Finding the strain along [100] under uniaxial stress that gives TaNO (P2_1/c) its wanted density

This search asks at which strain along [100] under uniaxial stress TaNO (P2_1/c) reaches a density of 10.88 g/cm³, within 0.01 g/cm³. UPET with PET-MAD-S 1.6 supplies the values. The available runs use -0.75, 0, +0.75 and +1.5 %, and nothing lies in between.

A first run at 0 % returns 10.92 g/cm³. So far the value is too high. We know that stretching a crystal usually lowers its density. This points to +0.75 % as the next setting, and it yields 10.88 g/cm³. This lies within the tolerance, so the search stops after two runs.